Among 17 films that contain tungsten, the search looks for one with a surface energy of 2.18 J/m², within 0.10 J/m². Each candidate is calculated separately with PBEsol in VASP.

The table below collects the mean nearest-neighbour distance of all candidates, as obtained in earlier calculations.

```json
[
  {"candidate": "NbW3(010)", "crystal structure": "Cmmm", "film": "6.7 Å", "mean nearest-neighbour distance (Å)": 2.707},
  {"candidate": "W3MoSi8(010)", "crystal structure": "Cmmm", "film": "7.8 Å", "mean nearest-neighbour distance (Å)": 2.535},
  {"candidate": "CoW2B2(100)", "crystal structure": "Immm", "film": "7.9 Å", "mean nearest-neighbour distance (Å)": 2.055},
  {"candidate": "TaW6(001)", "crystal structure": "C2/m", "film": "7.0 Å", "mean nearest-neighbour distance (Å)": 2.620},
  {"candidate": "Ta2WMo2(010)", "crystal structure": "Fmmm", "film": "6.9 Å", "mean nearest-neighbour distance (Å)": 2.702},
  {"candidate": "Ta2WSi6(001)", "crystal structure": "C222", "film": "6.5 Å", "mean nearest-neighbour distance (Å)": 2.562},
  {"candidate": "WSiC2(11-20)", "crystal structure": "R3m", "film": "7.7 Å", "mean nearest-neighbour distance (Å)": 1.888},
  {"candidate": "TiW3(100)", "crystal structure": "C2/m", "film": "13.4 Å", "mean nearest-neighbour distance (Å)": 2.675},
  {"candidate": "IrWO4(001)", "crystal structure": "P2_1/c", "film": "7.8 Å", "mean nearest-neighbour distance (Å)": 1.895},
  {"candidate": "HfWCN(11-20)", "crystal structure": "P3m1", "film": "4.5 Å", "mean nearest-neighbour distance (Å)": 2.073},
  {"candidate": "NbW4(010)", "crystal structure": "Fmmm", "film": "6.7 Å", "mean nearest-neighbour distance (Å)": 2.698},
  {"candidate": "HfWO4(101)", "crystal structure": "P4/mmm", "film": "8.6 Å", "mean nearest-neighbour distance (Å)": 2.064},
  {"candidate": "WMoN(100)", "crystal structure": "I-4m2", "film": "4.2 Å", "mean nearest-neighbour distance (Å)": 2.082},
  {"candidate": "WSi2(001)", "crystal structure": "I4/mmm", "film": "7.8 Å", "mean nearest-neighbour distance (Å)": 2.548},
  {"candidate": "W2Mo3(100)", "crystal structure": "C2/m", "film": "12.8 Å", "mean nearest-neighbour distance (Å)": 2.616},
  {"candidate": "WMo2Si6(001)", "crystal structure": "Immm", "film": "19.2 Å", "mean nearest-neighbour distance (Å)": 2.570},
  {"candidate": "IrWO5(010)", "crystal structure": "Amm2", "film": "3.9 Å", "mean nearest-neighbour distance (Å)": 1.867}
]
```

Earlier results for films that contain tungsten show that those with a larger mean nearest-neighbour distance mostly have a higher surface energy. The search uses this to choose the next candidate.

1. First calculated is Ta2WSi6(001). Its surface energy comes out as 2.50 J/m².
2. To lower the result, the search moves to a smaller mean nearest-neighbour distance, choosing WSi2(001) (2.548 Å). Its result is 2.75 J/m².
3. The result for WSi2(001) moved away from the target, against the rule of thumb, so mean nearest-neighbour distance is not all that counts. The search continues. With the value too high, W3MoSi8(010) follows, with a smaller mean nearest-neighbour distance of 2.535 Å. It yields 2.72 J/m².
4. Since the value is above the target, a crystal with a smaller mean nearest-neighbour distance is chosen next. This is WMoN(100), at 2.082 Å, and it gives 2.23 J/m².

The result is close enough to the target, and the search stops at this crystal.